Goal: a maximum zone-centre phonon frequency without LO shift of 392 cm⁻¹, within 7 cm⁻¹, among 10 crystals that contain nickel. Candidates are calculated singly with MACE-MPA-0 in MACE 0.3.16.

The following table gives the known mean atomic mass for every candidate.

```
candidate    structure  mean atomic mass (u)
Ni6PtSn         P4/mmm                 83.24
NiCu7            Im-3m                 62.94
FeNiB             Ima2                 41.78
MnFe2Ni6Pd3         Pm                 69.84
TiCdNiCu          P4mm                 70.63
CoNiPd            I4mm                 74.68
Ta2Co3NiRu2       C2/m                 99.94
V3Co2NiSi3        P3m1                 45.96
In2Ni3Ag        P6/mmm                 85.60
Zn3Ni3Pb2         Pmm2                 98.33
```

Among crystals that contain nickel, a higher mean atomic mass mostly goes with a lower maximum zone-centre phonon frequency without LO shift, as earlier results show. The search uses this to pick candidates. Starting with FeNiB, the maximum zone-centre phonon frequency without LO shift comes out as 486 cm⁻¹. Above the target: the next choice is MnFe2Ni6Pd3, with a higher mean atomic mass of 69.84 u, giving 248 cm⁻¹. From a straight line through the two latest results, the target lies at a mean atomic mass of roughly 52.86 u. We take V3Co2NiSi3, with 45.96 u, and obtain 325 cm⁻¹. The search ends without a match. From the results so far and the rule that guided the search, the wanted crystal should have a mean atomic mass between 41.78 u and 45.96 u. None of the untried candidates falls in that range. The closest result is that of V3Co2NiSi3, with 325 cm⁻¹.